The candidates are 13 crystals of four elements. The goal is a maximum zone-centre phonon frequency without LO shift of 913.35 cm⁻¹, within 20.00 cm⁻¹. We calculate the maximum zone-centre phonon frequency without LO shift of one candidate after another, with PBEsol in CP2K 2026.2.

Earlier calculations give the volume per atom of each candidate. The table lists them.

| candidate | volume per atom (Å³) |
|---|---|
| InCuAgPd (F-43m) | 15.91 |
| Zn4TeSeS2 (P3m1) | 22.44 |
| HfTi2CN2 (P3m1) | 10.30 |
| TiRuSb2O6 (C2/m) | 12.37 |
| Ca2ZnMoO6 (I4/m) | 11.71 |
| Ca6AsPCl6 (P4/mmm) | 26.20 |
| AlInSbP (P3m1) | 27.62 |
| Hg4TeSe2S (P3m1) | 30.05 |
| Cd2HgSeS2 (Imm2) | 26.47 |
| Ba2HfSe2S2 (I4/mmm) | 28.49 |
| Ca6SbPCl6 (P4/mmm) | 27.69 |
| GaB2PN2 (I-4m2) | 9.64 |
| GaCuSO (P3m1) | 15.01 |

For crystals of four elements, those with a larger volume per atom mostly have a lower maximum zone-centre phonon frequency without LO shift. This guides the choice. Ca2ZnMoO6 is calculated first. Its maximum zone-centre phonon frequency without LO shift is 807.91 cm⁻¹. This is too low, so we need a smaller volume per atom. GaB2PN2 has 9.64 Å³. Its result is 923.28 cm⁻¹. This is the crystal we were looking for.